Which of 13 crystals of space group Imma has a Young's modulus of 68 GPa, within 9 GPa? The Young's modulus is calculated with PBEsol in VASP, one candidate at a time.

The formation energy of each candidate is known from earlier calculations, as listed below.

\begin{tabular}{lr}
\hline
candidate & formation energy (eV/atom) \\
\hline
MgGaInO4 & -2.08 \\
AlInO3 & -2.33 \\
K2Li2TeS & -1.14 \\
Sr3SiO & -1.39 \\
MgScGaO4 & -2.78 \\
MgAl2O4 & -3.05 \\
YAlO3 & -3.45 \\
LaGaO3 & -2.81 \\
K2Mg2SbP & -0.61 \\
TiSnS4 & -0.82 \\
Ca3SiS & -1.02 \\
Li2HSCl & -1.18 \\
K2Li2SeS & -1.23 \\
\hline
\end{tabular}

Earlier results for crystals of space group Imma show that those with a higher formation energy mostly have a lower Young's modulus. This guides the choice.

A first calculation, for MgGaInO4, returns 176 GPa. Since the result exceeds the target, Ca3SiS follows, with a higher formation energy of -1.02 eV/atom, and yields 46 GPa. Drawing a straight line through the last two points suggests a formation energy of roughly -1.20 eV/atom, so Li2HSCl (-1.18 eV/atom) is next. It gives 12 GPa. Contrary to the rule of thumb, Li2HSCl takes the result away from the target, showing that formation energy is not the whole story. Searching continues. Since the result falls short of the target, Sr3SiO follows, with a lower formation energy of -1.39 eV/atom, and yields 60 GPa. With a result matching 68 GPa, this crystal is the one looked for. It took four runs.